# Finding a crystal with a given density of states near the Fermi level among films that contain antimony

The search ran over 11 films that contain antimony, looking for a density of states near the Fermi level of 0.161 states/eV per atom within 0.020 states/eV per atom. Candidates were calculated one after another with r2SCAN in the unnamed plane-wave code.

Here is the mean nearest-neighbour distance for each candidate, as known from earlier calculations.

| candidate | crystal structure | film | mean nearest-neighbour distance (Å) |
|---|---|---|---|
| Li2PtSb(110) | F-43m | 9.0 Å | 2.62 |
| TiSb2(101) | – | 11 Å, Sb at the surface | 2.81 |
| AlBSb2(11-20) | R3m | 6.1 Å | 2.25 |
| Ni2SbAs(11-20) | P-6m2 | 9.4 Å | 2.40 |
| ThSb(001) | rock salt | 9.4 Å | 3.10 |
| Zr2Sb(100) | I4/mmm | 8.2 Å | 2.94 |
| CaSb2(010) | P2_1/m | 10.7 Å | 2.99 |
| LaPd2Sb2(100) | P4/nmm | 9.3 Å | 2.73 |
| PaSb2(100) | P4/nmm | 10.7 Å | 3.07 |
| NiSb2(010) | Pnnm | 9.4 Å | 2.50 |
| ThSb2(100) | P4/nmm | 8.7 Å | 3.11 |

Earlier results for films that contain antimony showed that those with a larger mean nearest-neighbour distance mostly had a higher density of states near the Fermi level. We used that to guide the choice. We started with ThSb2(100), which gave 0.613 states/eV per atom. That was too high, so the next crystal had a smaller mean nearest-neighbour distance. It was NiSb2(010), with 2.50 Å, and it gave 0.503 states/eV per atom. To bring the value down, the next pick had a smaller mean nearest-neighbour distance. It was AlBSb2(11-20), whose mean nearest-neighbour distance was 2.25 Å, and the result was 0.154 states/eV per atom. That matched 0.161 states/eV per atom, which made this the crystal we had been after.